To find which of 8 crystals of three elements came to a band gap of 1.45 eV, within 0.10 eV, candidates were calculated singly in the unnamed code with HSE03+SOC. The geometries used here came from an earlier relaxation with PBEsol.

The mean atomic mass was already known for each candidate and is listed below.

\begin{tabular}{lrr}
\hline
candidate & structure & mean atomic mass (u) \\
\hline
GaAlAs2 & P4/mmm & 61.64 \\
CuScO2 & R-3m & 35.12 \\
GaAlP2 & P4/mmm & 39.66 \\
CuAuO2 & R-3m & 73.13 \\
InCuO2 & R-3m & 52.59 \\
GaAlN2 & P4/mmm & 31.18 \\
AlCuO2 & R-3m & 30.63 \\
La5As4P & Immm & 102.52 \\
\hline
\end{tabular}

The search was guided by a trend seen earlier for crystals of three elements: where the mean atomic mass was higher, the band gap was mostly smaller.

1. First, GaAlN2 was taken, giving a band gap of 2.29 eV.
2. The value lay above the target, so InCuO2, with a higher mean atomic mass (52.59 u), followed. It gave 1.46 eV.

The crystal therefore met the requirement, and the search stopped here.